Finding which of the 13 crystals that contain calcium has a band gap of 3.173 eV, within 0.200 eV, meant calculating the candidates one after the other, which I did with LDA in Quantum ESPRESSO 7.5. I should add that the structures used here had already been relaxed with HSE06.

I started from the known mean atomic mass of each candidate, listed in the table below.

```
candidate	structure	mean atomic mass (u)
CaMg2S3	P-3m1	30.81
CaHfN2	P4/nmm	61.65
Ca2SiO4	I4/mmm	24.61
CaMgPb2P4	I-4	75.33
Ca2Mg4Se3S3	P2/m	42.54
Ca2SnO4	Pbam	37.55
CaMg2Se3	P-3m1	54.27
CaTaNO2	P4mm	53.41
SrCaF4	P4/mmm	33.95
SrCaO2	P-3m1	39.92
CaF2	fluorite	26.02
CaPbP2	I-42d	77.31
Ca2GeO4	I4/mmm	30.97
```

Earlier results for crystals that contain calcium show that those with a higher mean atomic mass mostly have a smaller band gap, and I used this to guide the choice.

1. The search began with Ca2SnO4, at 2.843 eV.
2. This was too low, which called for a lower mean atomic mass. I chose Ca2GeO4 at 30.97 u, and the result was 3.252 eV.

That matches 3.173 eV, so this crystal is the one the search was after.